## Finding the pressure at which KLiNb2O6 (R32) reaches a given effective hole mass

The task is to find the pressure at which KLiNb2O6 (R32) has an effective hole mass of 1.829 mₑ, within 0.020 mₑ, using PBEsol in VASP. Calculations are available only at the following settings: 0, 4, 8 and 16 GPa.

The search begins at 0 GPa, with a result of 2.009 mₑ.

A value that is too high at an extreme setting leaves one direction open. The search moves to 8 GPa, which gives 1.706 mₑ.

A linear estimate from the last two runs points to about 4.8 GPa. The closest setting available is 4 GPa, which gives 1.838 mₑ.

The value falls inside the tolerance around the target, 1.829 mₑ, and the search ends.

All runs, in the order performed, are collected in the table below.

| pressure (GPa) | hole mass (mₑ) |
|---|---|
| 0 | 2.009 |
| 8 | 1.706 |
| 4 | 1.838 |